## Matching a required density within crystals of space group Pc

The task is to find which of 13 crystals of space group Pc has a density of 10.6 g/cm³, within 0.3 g/cm³. We calculate the density one candidate at a time with LDA in VASP 6.6.1.

We have the mean atomic mass for all candidates in advance, as listed here.

```
candidate,mean atomic mass (u)
Os2P2NF,79
ZrTiO4,34
TaAlO4,45
Os2P2IN,97
HfTiO4,48
Mg2SiGeN4,26
HfGeO4,53
ScTaO4,48
AlGa3Sb4,90
SrCaZnWO6,47
TaNbP2,84
SiGeO4,27
NaCuAgF4,39
```

Among crystals of space group Pc, those with a higher mean atomic mass mostly have a higher density, according to earlier results. We use this to choose the next candidate. We start with SrCaZnWO6, which gives 6.7 g/cm³. To raise the value, we pick a crystal with a higher mean atomic mass, AlGa3Sb4 at 90 u. It gives 5.4 g/cm³. The value for AlGa3Sb4 goes the wrong way despite its mean atomic mass. The rule of thumb has limits, and the search carries on. To raise the value, we pick a crystal with a higher mean atomic mass, Os2P2IN at 97 u. It gives 10.4 g/cm³. The result lies within the tolerance, so this is the crystal we look for, found after three runs.